At which share of Si replaced by Ge does the Poisson's ratio of NiSi2 (fluorite) reach 0.360, within 0.001? I ran PET-OMAD-S calculations in UPET 0.3.1 to find out. The runs are limited to the following settings: 0, 37.5, 50, 75 and 100 %.

Starting at 75 % gives 0.367. Above target. To see which way to go, the next run is at 50 %, with 0.363.

The last two runs, joined by a straight line, hit the target at roughly 31 %. 37.5 % is the nearest setting I can use, and it gives 0.361. That meets the target of 0.360 within the tolerance. The search is finished.